**The formation energy of crystals that contain titanium: a targeted search**

The question addressed here is which of 10 crystals that contain titanium has a formation energy of -0.441 eV/atom, within 0.050 eV/atom. The formation energy is calculated with PBE+D3(BJ) in VASP, one candidate at a time.

Earlier calculations provide the mean nearest-neighbour distance for each candidate, as given in the following table.

| candidate | mean nearest-neighbour distance (Å) |
|---|---|
| ZrHfTiSe6 (R3) | 2.60 |
| TiPt3Te4Se4 (P3m1) | 2.62 |
| TiSn2S6 (C2/m) | 2.50 |
| TiMoTe4 (P2_1/m) | 2.73 |
| TiSn2Se5S (Cm) | 2.60 |
| ZrTi2S6 (P-3m1) | 2.46 |
| ZrTiSe2S2 (P3m1) | 2.55 |
| HfTiBr5Cl3 (P1) | 2.41 |
| Ti3W2MoSe12 (P-62m) | 2.54 |
| HfTi3N4Cl4 (Cmm2) | 2.16 |

Earlier results for crystals that contain titanium show that those with a larger mean nearest-neighbour distance mostly have a higher formation energy. This guides the choice of candidates. Starting with ZrHfTiSe6, the calculation gives a formation energy of -1.250 eV/atom. The result lies below the target. Moving to a larger mean nearest-neighbour distance, the next candidate is TiMoTe4, at 2.73 Å, and it gives -0.448 eV/atom. Having reached the target after two runs, the search ends with this crystal.